Target: a density of 7.577 g/cm³ for WMoSe2S2 (P3m1), within 0.007 g/cm³. I vary the strain along [11-20] under uniaxial stress and calculate with PBE+D3(BJ), using GPAW. Only -1, 0, +1 and +2 % can be computed, so I stay with those.

I start at 0 %. It gives 7.528 g/cm³. The value so far is too low. Since stretching a crystal usually lowers its density, I moved to −1 %, which gave 7.578 g/cm³. This is close enough to 7.577 g/cm³. The search ends after two runs.